Using VASP with HSE06, we locate the biaxial strain in the (111) plane at which YN (rock salt) reaches a minimum direct gap of 1.445 eV to within 0.006 eV. The available settings are limited to -1.5, -1, -0.5 and 0 %.

A first run at 0 % gives a value of 1.558 eV. Because the first run already sits at the end of the available range and its result is too high, the search continues on the one remaining side with -1 %, which yields 1.484 eV. A linear estimate from the last two runs places the target near -1.53 %. We run the closest available setting, -1.5 %, and obtain 1.445 eV. The search therefore ends after three runs, since the result falls within the tolerance.